Which of 10 crystals that contain tin has a minimum direct gap of 3.1 eV, within 0.2 eV? The minimum direct gap is computed one candidate at a time with HSE06 in VASP 6.6.1. Geometries come from an earlier relaxation with r2SCAN. For all candidates the mean atomic mass is known already:

| candidate | mean atomic mass (u) |
|---|---|
| MgCu2SnS4 (I-42m) | 50 |
| WSnO5 (I4mm) | 55 |
| Ge2SnTe2Se (P-3m1) | 100 |
| ZnSnO3 (R3c) | 46 |
| Sr3HfSnO7 (I4mm) | 56 |
| SnSe2 (I-42d) | 92 |
| Si5Sn3 (Pmm2) | 62 |
| Sr2TiSnO6 (Fm-3m) | 44 |
| TiCd2SnO6 (R3) | 49 |
| WSiSn2O8 (R3m) | 48 |

Among crystals that contain tin, those with a higher mean atomic mass have mostly had a smaller minimum direct gap in earlier results. That guides which candidate to try.

SnSe2 goes first and gives a minimum direct gap of 2.2 eV. Too low. A lower mean atomic mass should help, so the next candidate is Si5Sn3, with a mean atomic mass of 62 u. It gives 0.4 eV. The result of Si5Sn3 moved away from the target, so the mean atomic mass is only part of the picture. As the value fell short of the target, Sr2TiSnO6, whose mean atomic mass is lower at 44 u, was calculated next and gave 4.8 eV. Joining the last two results by a straight line, the target falls at a mean atomic mass of about 51 u. Next is MgCu2SnS4, at 50 u: 1.5 eV. As the value fell short of the target, ZnSnO3, whose mean atomic mass is lower at 46 u, was calculated next and gave 3.1 eV. This crystal fits, so the search stops.